**Determination of the biaxial strain in the (001) plane at which GaCuSeS (Cc) attains a specified band gap**

The biaxial strain in the (001) plane at which the band gap of GaCuSeS (Cc) reaches 1.56 eV, within 0.01 eV, is sought. It is determined by calculations with HSE06+D3(BJ)-ATM in the unnamed code. The calculations were performed on structures previously relaxed at the PBE level. Runs are limited to the following settings: -0.75, 0, +0.75 and +1.5 %.

At 0 %, a value of 1.53 eV is obtained.

As the result is too low and a single run does not indicate the direction, a second calculation is performed at +0.75 %, yielding 1.50 eV.

A straight line through the last two runs reaches the target at about −0.75 %. The nearest available setting, −0.75 %, gives 1.56 eV.

Agreement with the target within the tolerance is reached, and the search is closed, three runs having been made.